**Tuning the density of LaCuO2 (R-3m) by biaxial strain in the (10-10) plane**

For LaCuO2 (R-3m), the biaxial strain in the (10-10) plane is varied until the density is 5.43 g/cm³ within 0.01 g/cm³. All runs use r2SCAN in the unnamed code. No settings other than -1.6, -0.8, 0, +0.8 and +1.6 % are available for runs.

First run at 0 %: 5.38 g/cm³. So far the result is too low, and because stretching a crystal usually lowers its density, the search moves to -0.8 %: 5.43 g/cm³. That meets the target: -0.8 %, with 5.43 g/cm³.